# Finding the strain along a shortest lattice vector under uniaxial stress that sets the band gap of Mo2Se3S (single layer)

For Mo2Se3S (single layer), the strain along a shortest lattice vector under uniaxial stress is adjusted until the band gap comes to 1.420 eV, within 0.006 eV. The band gap is calculated with PBE in GPAW 26.7.0. Runs are available only at 0, +0.8, +1.6 and +3.2 %.

The first setting is 0 %. It gives 1.474 eV. The starting setting was the most extreme one available. Its value exceeded the target. Settings on the far side do not exist, so the search moved the other way. With +0.8 %, the value is 1.446 eV.

A linear estimate from the last two runs puts the target near +1.54 %. The closest setting is +1.6 %, which gives 1.417 eV. No further runs are needed. The tolerance is met.

Below is a table of all runs from this description, listed in order of execution.

\begin{tabular}{lr}
\hline
strain (\%) & band gap (eV) \\
\hline
0 & 1.474 \\
0.8 & 1.446 \\
1.6 & 1.417 \\
\hline
\end{tabular}